In this part we want to find the thickness of a film with (110) faces at which the density of states near the Fermi level of MoSiGe (I4mm) reaches 0.540 states/eV per atom, within 0.005 states/eV per atom. To answer this we ran calculations with PBEsol+SOC in GPAW. The structures we used were relaxed beforehand with a different method, PBE. Only the settings 4.6, 7, 9.3 and 11.6 Å were possible for the runs.

The first run, at 4.6 Å, gives 0.776 states/eV per atom.
The value from the first run, at the extreme setting, was too high. With only one direction left to go, we moved on to 7 Å. This run gave 0.712 states/eV per atom.
We moved in the right direction, just not far enough. Going on to 9.3 Å gives 0.554 states/eV per atom.
Since the last step helped but did not reach the target, we continued to 11.6 Å, which gives 0.542 states/eV per atom.
That is within the tolerance, so the search stops here.